**Films with (110) faces that contain tantalum screened by density of states near the Fermi level**

Here 15 films with (110) faces that contain tantalum are searched for a density of states near the Fermi level of 1.28 states/eV per atom, within 0.03 states/eV per atom. PBEsol runs in VASP take them one after another.

The mean nearest-neighbour distance of every candidate is known from earlier calculations and listed below.

| candidate | crystal structure | film | mean nearest-neighbour distance (Å) |
|---|---|---|---|
| Ta2VC3(110) | I4/mmm | 4.4 Å | 2.081 |
| TiTaAl2(110) | Pmmm | 9.3 Å | 2.754 |
| ScTaB2(110) | Pmn2_1 | 8.4 Å | 2.067 |
| TaVWSi6(110) | I4mm | 4.5 Å | 2.495 |
| TaW(110) | – | 9 Å, Ta at the surface | 2.728 |
| ZrTaC2(110) | P4/mmm | 6.8 Å | 2.217 |
| TiTaNbC3(110) | I4mm | 4.4 Å | 2.131 |
| TaAlCuIr(110) | – | 8 Å, Ta at the surface | 2.558 |
| MgTa2CdN4(110) | – | 9 Å, Cd at the surface | 2.127 |
| TaAlNiRu(110) | P4mm | 6.3 Å | 2.523 |
| TaW3(110) | Fm-3m | 6.7 Å | 2.700 |
| Ta(110) | bcc | 18.6 Å | 2.801 |
| TaNbC2(110) | P4/mmm | 6.7 Å | 2.154 |
| Ta3Ru(110) | P4/mmm | 4.5 Å | 2.579 |
| Sc3Ta3AlGa3Ge2(110) | – | 7 Å, Ge at the surface | 2.709 |

In earlier results on films with (110) faces that contain tantalum, mean nearest-neighbour distances and densities of states near the Fermi level mostly rise together: a larger mean nearest-neighbour distance, a higher density of states near the Fermi level. That guides the choice.

The first candidate is TaAlCuIr(110). Its density of states near the Fermi level comes out as 0.64 states/eV per atom.

Below target, so Ta(110) is chosen for its larger mean nearest-neighbour distance of 2.801 Å. It yields 1.30 states/eV per atom.

At 1.30 states/eV per atom, Ta(110) is close enough to 1.28 states/eV per atom. This took two runs in all.